**The share of F replaced by H at which NaF (rock salt) attains a chosen volume per atom**

Using Quantum ESPRESSO with PBEsol, we looked for the share of F replaced by H at which NaF (rock salt) attains a volume per atom of 12.903 Å³, accepting results within 0.070 Å³. Runs are available at 0, 25, 50, 75 and 100 % and at no other settings.

The first run, at 75 %, gives 13.243 Å³. This is too high, and a single run does not tell us which way to go, so we made a second run at 25 %. It gives 12.591 Å³.

Following a straight line through the two most recent runs, we expect the target around 49 %. At 50 %, the nearest available setting, we obtain 12.885 Å³. This is close enough to 12.903 Å³ to satisfy the tolerance, and the search stops at this point.

All of the runs described above are summarised in the following table, in chronological order.

```
share replaced (%)  volume per atom (Å³)
75                                13.243
25                                12.591
50                                12.885
```